The runs below search for the share of Ca replaced by Pb that gives CaS (rock salt) a maximum zone-centre vibration frequency of 203 cm⁻¹, allowing 7 cm⁻¹ either way. They were done with PBEsol in VASP. The settings covered by the runs are 0, 25, 50, 75 and 100 %. No other settings can be checked with this data.

The first setting tried is 100 %, and the result is 117 cm⁻¹.

The search started at one end of the available settings. That first value is too low, so the remaining candidates all lie on one side, and 50 % comes next. Its result is 200 cm⁻¹.

This meets the target of 203 cm⁻¹ within the tolerance. The search took two runs in total.